Find one of 12 crystals that contain germanium whose formation energy is 1.0129 eV/atom, within 0.1000 eV/atom. You compute the candidates one after another using PBEsol in the unnamed code. The table below lists the mean atomic mass of every candidate, which is already known.

| candidate | mean atomic mass (u) |
|---|---|
| Pd6SiGe2 (P-6) | 90.21 |
| MgGePN (P3m1) | 35.48 |
| Cu2GeO3 (Cm) | 41.29 |
| Sr2SiGeO6 (Fm-3m) | 37.19 |
| Li4Hg2SiGeO8 (Pm) | 41.10 |
| Ta2NbGe3 (P-3m1) | 112.12 |
| Hf4SiGeSn2O16 (P-4m2) | 54.50 |
| GePb2C (P-4m2) | 124.76 |
| TiVGe2 (P4/mmm) | 61.02 |
| Mn3CdGe2 (P6/mmm) | 70.41 |
| Ge3C (P-3m1) | 57.48 |
| Ge2BiSb3Te4Se4 (Cm) | 110.41 |

We pick candidates with a simple rule that holds for crystals that contain germanium: a higher mean atomic mass usually comes with a higher formation energy. The search begins with Sr2SiGeO6. The calculation yields a formation energy of -2.6071 eV/atom. To raise the value, you take GePb2C, with a higher mean atomic mass (124.76 u), and obtain 1.0269 eV/atom. The value is close enough to 1.0129 eV/atom, so this crystal is the answer.